Calculations with PBE in Quantum ESPRESSO 7.5 were used to find at which biaxial strain in the (010) plane the in-plane stress of SrZr2PbO6 (Pmm2) came to −2.0 GPa, within 0.4 GPa. The calculations could be set up only at the following settings: -1.6, -0.8, +0.8 and +1.6 %.

The search began at +1.6 %, which gave 3.1 GPa. At this point the result was too high. It is known that more stretching needs more tensile stress, so the search moved to −0.8 %. This gave −1.9 GPa. Since this lay within the tolerance, the search was complete.